Tuning the volume per atom of HfPtSi (half-Heusler) by strain along [001] under uniaxial stress

The aim is to find the strain along [001] under uniaxial stress that gives HfPtSi (half-Heusler) a volume per atom of 19.14 Å³, to within 0.01 Å³. Runs with PBE in GPAW 26.7.0 settle the question. Runs are available only at the following settings: 0, +1, +2 and +3 %.

The first calculation is done at 0 % and comes out at 18.98 Å³.

Going to +2 % is the natural next step, because the value is too low and stretching a crystal usually gives it more volume. The run at +2 % gives 19.08 Å³.

A linear estimate based on the last two runs suggests +3.2 %. Since +3 % is the nearest setting available, that is where the next run goes. It gives 19.14 Å³.

That falls within the tolerance, which completes the search in three runs.